The question is which of 13 crystals that contain silver has a density of 5.4 g/cm³, within 0.3 g/cm³. The density is calculated for one candidate at a time with PBEsol in VASP.

Already known for all candidates, the mean atomic mass is listed below.

```
candidate	structure	mean atomic mass (u)
AgBiS2	I4_1/amd	95.24
Li3AgC2O6	P1	20.73
Li3Ag3H5Br	P3m1	35.78
NaAg3I4	P-43m	106.78
GaAg2BiS4	I-42m	77.84
Na2AgI3	P-3m1	89.09
CdAgPO4	Cmcm	45.04
InAg2Au	P3m1	131.88
Cu3Ag3Au2	P4mm	113.52
NbAl4Ag2Mo	Pmm2	64.07
Cu2AgSn	Heusler	88.42
AgBiPI	R3m	118.68
SrGa2Ag3	P6/mmm	91.78
```

In earlier results for crystals that contain silver, the density is mostly higher where the mean atomic mass is higher. This is used to choose the next candidate.

Starting with AgBiPI, the calculation gives 7.7 g/cm³. This is too high, so a crystal with a lower mean atomic mass is next: SrGa2Ag3, with 91.78 u. It gives 7.5 g/cm³. Too high. Next comes NbAl4Ag2Mo, whose mean atomic mass is lower, at 64.07 u, and its result is 6.7 g/cm³. The value lies above the target, so the search turns to a lower mean atomic mass and takes CdAgPO4, at 45.04 u. This gives 6.0 g/cm³. Linear estimation from the last two results suggests a mean atomic mass of about 28.73 u. With 35.78 u, Li3Ag3H5Br is the nearest candidate left. It yields 5.2 g/cm³. This crystal is the one the search was looking for, found after five runs.